The question for MgPbSe2 (R-3m) is at which share of Pb replaced by Sn its volume per atom reaches 24.82 Å³, within 0.04 Å³. We answer it with PET-OMat-S calculations in UPET. We can run the calculations at 0, 33.3, 66.7 and 100 % and at no other settings.

We start at 33.3 % and get 25.10 Å³.

Too high so far. One run is not enough to know which way to go, so a second one at 66.7 % follows, giving 24.85 Å³. Good enough: it is inside the tolerance band around 24.82 Å³, so no further runs are needed.